This search looks among 8 crystals that contain samarium for a maximum atomic spin moment of 5.425 μB, within 0.009 μB, calculating one candidate at a time with PBEsol in the unnamed code. Each candidate's mean nearest-neighbour distance, known from earlier calculations, is given in the following table.

```
candidate	mean nearest-neighbour distance (Å)
SmCoPF (P4/nmm)	2.321
PrSmO3 (P2/m)	2.311
NdSmMg2 (Heusler)	3.362
SmCoSbF (P4/nmm)	2.477
SmCdPd (P-62m)	2.890
SmGa3Pt (I-4m2)	2.643
SmCoBiF (P4/nmm)	2.528
SmCoAsF (P4/nmm)	2.382
```

Among crystals that contain samarium, a larger mean nearest-neighbour distance has mostly gone with a larger maximum atomic spin moment in earlier results. The search uses this as a guide. First, NdSmMg2 is calculated, giving 5.805 μB. Too high. Next comes SmGa3Pt, whose mean nearest-neighbour distance is smaller at 2.643 Å, and it gives 5.574 μB. SmCoAsF follows, as its mean nearest-neighbour distance of 2.382 Å is smaller and the last result was too high. The result is 5.421 μB. The target of 5.425 μB is met by SmCoAsF, with 5.421 μB, after three runs.